This search looks for the strain along [010] under uniaxial stress giving CsPbBr3 (Amm2) a band gap of 1.627 eV, with a tolerance of 0.006 eV. Each run is a PBEsol calculation in GPAW. Runs can only be done at -1.2, 0, +1.2 and +2.4 %. Nothing in between is available.

At 0 % the calculation returns 1.590 eV. That is too low, and one run does not show which way to go, so a second run is made at +2.4 %. It gives 1.690 eV. By a linear estimate the target sits at about +0.9 %, so the next run is at the nearest available setting, +1.2 %. Result: 1.623 eV. That is within the tolerance of the target, so the search stops here after three runs.

Table of runs below, listed in the order they were carried out.

```
strain (%)  band gap (eV)
0                   1.590
2.4                 1.690
1.2                 1.623
```